A search among crystals that contain indium for a prescribed Debye temperature

Among 13 crystals that contain indium, a crystal is sought whose Debye temperature equals 600 K to within 20 K. Candidates are calculated one after the other with PBEsol in VASP. The following table gives the mean atomic mass of every candidate, which is known in advance.

| candidate | structure | mean atomic mass (u) |
|---|---|---|
| La3InO | Pm-3m | 109.5 |
| AlIn2Sb3 | P3m1 | 103.7 |
| AlIn2N3 | P3m1 | 49.8 |
| GaIn5SbAs5 | P3m1 | 95.0 |
| GaIn3N4 | P-43m | 58.8 |
| In3Ni2Ag | Cmmm | 95.0 |
| YScAlInN4 | Cm | 41.5 |
| ScInN2 | Pmma | 46.9 |
| TaInO4 | P2/c | 60.0 |
| YInPd2 | Heusler | 104.1 |
| InPt2Ir | P4/mmm | 174.3 |
| In3AgP2Te2 | P-4m2 | 96.2 |
| Mg2GaIn3O8 | R-3m | 42.2 |

For crystals that contain indium, earlier results indicate that the Debye temperature is mostly lower where the mean atomic mass is higher. The choice of the next candidate follows this. The first crystal calculated is TaInO4, with the result 428 K. With the value too low, Mg2GaIn3O8 is chosen next for its lower mean atomic mass of 42.2 u. Its result is 479 K. Since the value is too low, a candidate with a lower mean atomic mass follows, namely YScAlInN4 with 41.5 u. The calculation gives 653 K. The search ends here without a match. Taken together with the guiding rule, the results so far place the mean atomic mass of the wanted crystal between 41.5 u and 42.2 u, yet none of the untried candidates falls in this interval. The closest result, obtained after three runs, was that of YScAlInN4, at 653 K.